This report tracks a search among 10 crystals of space group P4/mmm for a volume per atom of 15.417 Å³ within 0.300 Å³, using MACE-MPA-0 in MACE, one candidate per run.

The mean atomic mass of each candidate is already known:

```
candidate    mean atomic mass (u)
GeSnS2                         64
Al2Ru                          52
ZrRuPb2O6                      70
BaYAg2O5                       58
YCd4SbO4                       72
Ti2GePbO6                      47
HfPbSO2                        90
CaCoO2                         33
CsCa2Nb3O10                    41
NiHg                          130
```

For crystals of space group P4/mmm, earlier results link a higher mean atomic mass mostly to a larger volume per atom. The next candidate is chosen accordingly.

The first candidate is YCd4SbO4, with a volume per atom of 18.712 Å³. Too high. We move to a lower mean atomic mass and take CsCa2Nb3O10 (41 u), which gives 15.308 Å³. This is the crystal that was looked for, and the search ends.